# Strain along a shortest lattice vector under uniaxial stress as a route to a target band gap in AuHO2 (single layer)

At which strain along a shortest lattice vector under uniaxial stress does the band gap of AuHO2 (single layer) reach 1.41 eV, within 0.01 eV? Calculations with PBEsol in Quantum ESPRESSO 7.5 answer this. Before these calculations, the structures had been relaxed with PBE. Only -1.5, -0.75, 0, +0.75 and +1.5 % are possible as settings for the runs.

The search starts at +0.75 %. The result is 1.27 eV. That is too low. One run does not show which way to go, so a second run is made at -0.75 %. It gives 1.37 eV. Drawing a straight line through the last two results puts the target near -1.35 %. The next run is at -1.5 %, the nearest setting available, and gives 1.41 eV. This is within the tolerance. The search is complete.

Below is a summary of all the runs, kept in the order in which they were done.

```
strain (%)  band gap (eV)
0.75                 1.27
-0.75                1.37
-1.5                 1.41
```